Among 8 crystals of space group Pmm2 that contain phosphorus, one with a minimum direct gap of 1.335 eV (tolerance 0.040 eV) is wanted. Candidates are calculated singly with LDA in VASP. The mean atomic mass of each candidate is already known:

```
candidate,mean atomic mass (u)
Al6Sb2As3P,55.10
AlGa3SbP3,56.35
Ga6Sb2As3P,76.47
AlInAsP,61.92
AlTlAsP,84.31
Al4AsP3,34.47
Al3InP4,39.96
AlGaAsP,50.65
```

The choice of candidate follows a trend seen in earlier results for crystals of space group Pmm2 that contain phosphorus: a higher mean atomic mass mostly comes with a smaller minimum direct gap.

First, AlGa3SbP3 is calculated, giving a minimum direct gap of 0.695 eV.

That is too low, so a crystal with a lower mean atomic mass comes next: Al4AsP3, with a mean atomic mass of 34.47 u. It gives 1.305 eV.

It is the crystal that was looked for, found after two runs.